The question is at which biaxial strain in the (001) plane the density of La2YAl3O9 (P4/mmm) reaches 6.08 g/cm³, within 0.01 g/cm³. We answer it with r2SCAN calculations in the unnamed plane-wave code. Keep in mind that the calculations are available at -0.75, 0, +0.75 and +1.5 % and at no other settings.

We start at 0 %. This gives 6.20 g/cm³. The current value is too high, and stretching a crystal usually lowers its density. This points to +0.75 % as the next setting. The run gives 6.14 g/cm³.

A straight line through the last two runs reaches the target at about +1.50 %. The nearest available setting is +1.5 %, which gives 6.08 g/cm³. This is acceptably close to the target of 6.08 g/cm³, so the search is complete.